# Search among films that contain silicon for a crystal with a given electron affinity

Calculations with PBEsol in VASP were run on one candidate at a time to find which of 11 films that contain silicon had an electron affinity of 3.5 eV, within 0.1 eV.

Values of band gap for each candidate, taken from earlier calculations, were as follows.

| candidate | crystal structure | film | band gap (eV) |
|---|---|---|---|
| Si2Ge3Sn(100) | I-4m2 | 4.0 Å, H-capped | 1.38 |
| Al2Si2O7(001) | C2/c | 4.4 Å | 3.81 |
| SiGeSn(001) | C2/m | 10.7 Å, H-capped | 0.17 |
| CdSiCS(11-20) | P3m1 | 6.7 Å | 1.00 |
| SiGe4Sn(010) | Imm2 | 6.2 Å, H-capped | 0.95 |
| ZnSiN2(11-20) | P3m1 | 7.6 Å | 1.09 |
| Si4SnC(100) | Imm2 | 3.6 Å | 1.05 |
| SiGe(0001) | P6_3/mmc | 6.4 Å, H-capped | 1.41 |
| Si2N2O(110) | Cmc2_1 | 14.1 Å | 3.74 |
| SiGe3(10-11) | R-3m | 6.8 Å, H-capped | 1.19 |
| SiGeN2O(010) | Cm | 4.5 Å | 0.78 |

In earlier results for films that contain silicon, a smaller electron affinity was mostly found where the band gap was larger. This trend guided the search.

The first calculation, for ZnSiN2(11-20), gave 4.2 eV.

The result was above the target, so the next candidate had a larger band gap. This was SiGe(0001) (1.41 eV), which gave 3.3 eV.

A straight line through the last two results put the target at a band gap of about 1.34 eV. Of the remaining candidates, Si2Ge3Sn(100) came nearest, with 1.38 eV, and it gave 3.3 eV.

Being too low, the value called for a crystal with a smaller band gap. SiGe3(10-11), at 1.19 eV, was chosen and gave 3.5 eV.

With a result within the tolerance around the target of 3.5 eV, this crystal was taken as the match after four runs.